Target: a volume per atom of 14.1 Å³ for Tc (fcc), within 0.2 Å³, to be reached by adjusting the share of Tc replaced by Ni. Runs use PBEsol in VASP. The settings open to us are limited to 0, 25, 50, 75 and 100 %.

Starting at 75 %: 11.3 Å³.
That is too low, and one run does not show which way to go, so a second run is made at 25 %. It gives 13.0 Å³.
Not far enough yet. The next run, further along at 0 %, gives 14.0 Å³.
Target reached within the tolerance after three runs, so no further runs are needed.